Calculations with MACE at the MACE-MPA-0 level are applied to 10 crystals that contain tin, one at a time, to find a crystal whose elastic constant C33 is 86.8 GPa within 6.0 GPa.

Earlier calculations provide the mean nearest-neighbour distance for every candidate, as summarised below.

```
candidate	structure	mean nearest-neighbour distance (Å)
Ba2FeSnO6	P4/mmm	2.19
LiNiSn2	P-3m1	2.65
InNiAuSn	P3m1	2.66
TiSn3S8	R-3m	2.52
Mg3CdSiSnO8	R3m	1.91
Ge11Sn	P3m1	2.49
Si3Sn5	P3m1	2.61
SrNb2SnO6	P4/mmm	2.21
Hf2SnPb3O9	P3m1	2.14
Ni6Cu2AuSn3	P-3m1	2.57
```

Since earlier results for crystals that contain tin show that those with a larger mean nearest-neighbour distance mostly have a lower elastic constant C33, the mean nearest-neighbour distance of each candidate offered a guide to where its elastic constant C33 would lie. Beginning with Ge11Sn, one obtains an elastic constant C33 of 133.0 GPa. As the result exceeds the target, the search turns to a crystal with a larger mean nearest-neighbour distance, namely LiNiSn2 (2.65 Å), and obtains 45.6 GPa. The linear estimate points to a mean nearest-neighbour distance of about 2.57 Å, and among the crystals still available Ni6Cu2AuSn3, at 2.57 Å, lies closest. It gives 239.6 GPa. Drawing a straight line through the two most recent results places the target at a mean nearest-neighbour distance of roughly 2.63 Å, which leads to Si3Sn5 (2.61 Å) and a result of 91.6 GPa. The crystal thus satisfies the requirement, and the search concluded after four runs.